## HfTa2C3 (C2/m): setting the volume per atom by adjusting the strain along [010] under uniaxial stress

The aim was a volume per atom of 11.42 Å³ for HfTa2C3 (C2/m), within 0.02 Å³, by adjusting the strain along [010] under uniaxial stress. All runs were PET-OMat-S calculations in UPET 0.3.1. We can run at -3, -1.5, 0, +1.5 and +3 %, but not at anything in between or beyond those.

Starting at +3 %, I obtained 11.78 Å³. Because stretching a crystal usually gives it more volume, a value that is too high tells you which side of the range to search. I therefore went to 0 % and got 11.60 Å³. Drawing a straight line through the last two results gives about -3.0 % for the target. The closest setting I could use was -3 %, and there the result was 11.42 Å³. That falls within the tolerance, so no further runs were needed.

In case it's useful, here is the full set of runs, in the order they were done.

```
strain (%)  volume per atom (Å³)
3                          11.78
0                          11.60
-3                         11.42
```